Among 15 crystals of two elements, a crystal is sought whose band gap equals 2.7 eV to within 0.1 eV. Candidates are calculated one after the other with B3LYP in PySCF 2.15.1. Prior to these calculations, all structures were relaxed with PBE. For all candidates, the mean atomic mass is available beforehand. The values are as follows.

| candidate | mean atomic mass (u) |
|---|---|
| ScN (zinc blende) | 29.5 |
| SiSn (Imm2) | 73.4 |
| CdTe (P3_121) | 120.0 |
| InSb (wurtzite) | 118.3 |
| GaAs (zinc blende) | 72.3 |
| BP (zinc blende) | 20.9 |
| ZnSe (zinc blende) | 72.2 |
| AlN (zinc blende) | 20.5 |
| BAs (wurtzite) | 42.9 |
| CdSe (zinc blende) | 95.7 |
| PbTe (rock salt) | 167.4 |
| CuCl (wurtzite) | 49.5 |
| SiGe (zinc blende) | 50.4 |
| GaP (wurtzite) | 50.3 |
| SiC (zinc blende) | 20.0 |

Earlier results for crystals of two elements show that those with a higher mean atomic mass mostly have a smaller band gap. This guides the choice of candidates.

For CdSe, the first candidate, the calculated band gap is 1.6 eV. This is too low, so a crystal with a lower mean atomic mass is taken next: SiGe, whose mean atomic mass is 50.4 u. It gives 1.8 eV. The result lies below the target. Moving to a lower mean atomic mass, the next candidate is BP, at 20.9 u, and it gives 2.8 eV. This crystal is therefore the one sought, and the search ends.